Calculations with r2SCAN in the unnamed plane-wave code were used to find the share of Ba replaced by Sr that brought the volume per atom of Ba2H3Se6N (P-62m) to 22.7 Å³, within 0.1 Å³. Runs were possible only at 0, 25, 50, 75 and 100 %.

Started at 25 %. Result: 24.0 Å³. Too high. With only one point the direction was not known, so a second run followed at 75 %, giving 22.7 Å³. This result was close enough to the target of 22.7 Å³, within the tolerance, and the search was finished.